Finding a crystal with a given Young's modulus among crystals that contain lead

Among 14 crystals that contain lead, one with a Young's modulus of 138.1 GPa, within 6.0 GPa, was to be found. Candidates were calculated one at a time with MACE-MPA-0 in MACE. For each candidate the formation energy was known beforehand from earlier calculations, as shown in the following table.

```json
[
  {"candidate": "Li2PbSb2O7", "structure": "I4/mmm", "formation energy (eV/atom)": -1.659},
  {"candidate": "Sr2TiPbO6", "structure": "Fm-3m", "formation energy (eV/atom)": -2.520},
  {"candidate": "Ge2Sn2Pb3C3", "structure": "P3m1", "formation energy (eV/atom)": 0.819},
  {"candidate": "Ca2TiPbO6", "structure": "P4/mmm", "formation energy (eV/atom)": -2.381},
  {"candidate": "Fe2SnPb", "structure": "P-6m2", "formation energy (eV/atom)": 0.191},
  {"candidate": "GeSnPb8C6", "structure": "F-43m", "formation energy (eV/atom)": 1.208},
  {"candidate": "NbGaPb2O6", "structure": "P4/mmm", "formation energy (eV/atom)": -1.953},
  {"candidate": "CsPbBr3", "structure": "cubic perovskite", "formation energy (eV/atom)": -1.458},
  {"candidate": "BaPbSO6", "structure": "F-43m", "formation energy (eV/atom)": -1.249},
  {"candidate": "Ge5Sn2Pb3", "structure": "I-4m2", "formation energy (eV/atom)": 0.166},
  {"candidate": "Ge3PbTeSe3", "structure": "P4/mmm", "formation energy (eV/atom)": -0.175},
  {"candidate": "NbRuPb2O6", "structure": "P4/mbm", "formation energy (eV/atom)": -1.681},
  {"candidate": "BaRu2PbO6", "structure": "P4/mmm", "formation energy (eV/atom)": -1.462},
  {"candidate": "Ge7Pb", "structure": "I-42m", "formation energy (eV/atom)": 0.097}
]
```

For crystals that contain lead, a higher formation energy has been found in earlier results to go mostly with a lower Young's modulus. The choice was guided by this.

The first calculation was done for Ca2TiPbO6 and gave a Young's modulus of 174.1 GPa. The result exceeded the target, and NbRuPb2O6, whose formation energy was −1.681 eV/atom, was chosen for its higher formation energy. It gave 136.1 GPa. With this value the target of 138.1 GPa is reached within the tolerance, and this crystal was taken as the answer after two runs.